**Looking through crystals that contain gallium for the target estimated Vickers hardness**

Goal: find which of 12 crystals that contain gallium has an estimated Vickers hardness of 5.06 GPa, within 0.30 GPa. We calculate the estimated Vickers hardness one candidate at a time with PET-MAD-S 1.6 in UPET. The bulk moduli of the candidates come from earlier calculations and are listed below.

```
candidate,bulk modulus (GPa)
GaInN2 (P-4m2),160
Ga3SbAsP (Cm),62
AlGa2In3Sb6 (Cm),45
GaBSbAs (R3m),81
AlGa5As3P2N (Cm),81
Ga2InAsP2 (P3m1),68
Ga3In2Sb4P (R3m),47
Ga3In2SbAs4 (R3m),55
Al3GaSb2As2 (P3m1),59
Al5GaP2N4 (P3m1),147
Ga3InSb2P2 (R3m),58
Al2Ga2SbAs3 (P3m1),63
```

The choice follows a trend from earlier results: in crystals that contain gallium, the bulk modulus and estimated Vickers hardness mostly rise together, so a higher bulk modulus points to a higher estimated Vickers hardness.

Starting candidate Al2Ga2SbAs3. Result: 5.59 GPa. Too high. We pick Ga3In2SbAs4 with a lower bulk modulus of 55 GPa and obtain 4.56 GPa. The linear estimate from the last two results points to a bulk modulus near 59 GPa. The closest remaining candidate is Al3GaSb2As2, at 59 GPa. Result: 4.93 GPa. The result meets the target of 5.06 GPa, so this crystal is the answer.